Using the biaxial strain in the (001) plane to reach a target band gap for Cs2BrCl (P4/mmm)

Here we want to know what biaxial strain in the (001) plane brings the band gap of Cs2BrCl (P4/mmm) to 6.268 eV, within a tolerance of 0.030 eV. Each step is a calculation with HSE06 using PySCF 2.15.1. The structures used here were relaxed beforehand with a different method, PBEsol. In this tutorial, the only settings we can run are -3, -1.5, 0, +1.5 and +3 %.

Our first try is at 0 %, and it gives 6.106 eV. The value is too low. To learn which way to move, we need a second point, so we run at +1.5 % and get 5.932 eV. Using a straight line through the two latest results, the estimate is about -1.4 %. The closest setting we can use is -1.5 %, and it yields 6.274 eV. That is within the tolerance of the target, so the search is finished.